**Screening films that contain oxygen by ionisation energy**

Which of 15 films that contain oxygen has an ionisation energy of 9.761 eV, within 0.200 eV? The ionisation energy was calculated with HSE06@PBE in GPAW 26.7.0, one candidate at a time. The geometries used here come from an earlier relaxation with PBEsol, not with the method that produced the tabulated values.

For reference, here is the band gap of every candidate, taken from previous calculations.

| candidate | crystal structure | film | band gap (eV) |
|---|---|---|---|
| GeO2(101) | rutile | 7.3 Å | 3.542 |
| SiGeO4(010) | P2_1/c | 8.6 Å | 4.892 |
| Mg3ZnO4(110) | – | 12 Å, Zn at the surface | 2.942 |
| TaGaO4(110) | I4_1/amd | 4.5 Å | 4.202 |
| AlHO2(010) | Pnma | 4.3 Å | 5.753 |
| LiAlO2(11-20) | R-3m | 14.0 Å | 5.250 |
| NbNO(100) | I4_1md | 3.9 Å | 3.289 |
| Hf3Sn3Se4O8(010) | – | 7 Å, Se at the surface | 1.418 |
| MgO(11-20) | wurtzite | 9.9 Å | 4.739 |
| HfGeO4(001) | I4_1/a | 7.8 Å | 5.552 |
| TaNO(010) | P2_1/c | 10.1 Å | 1.690 |
| LaAgSO(100) | P4/nmm | 8.1 Å | 2.278 |
| CaMgO4(001) | P2_1/c | 10.3 Å | 4.932 |
| ZnO(001) | rock salt | 4.3 Å | 2.531 |
| Mg2Cd3O5(110) | – | 9 Å, Mg at the surface | 2.137 |

For films that contain oxygen, previous calculations suggest a simple rule: where the band gap is larger, the ionisation energy is mostly higher. The next candidate is picked accordingly. The search begins with GeO2(101), which gives 8.722 eV. That is too low, so a crystal with a larger band gap comes next: TaGaO4(110), with a band gap of 4.202 eV. It gives 9.235 eV. A straight-line estimate through the last two results lands at a band gap of about 4.879 eV. Since SiGeO4(010), at 4.892 eV, is closest among the rest, it was run next and gave 9.843 eV. That settles it: SiGeO4(010) gives 9.843 eV, close enough to 9.761 eV, after three runs.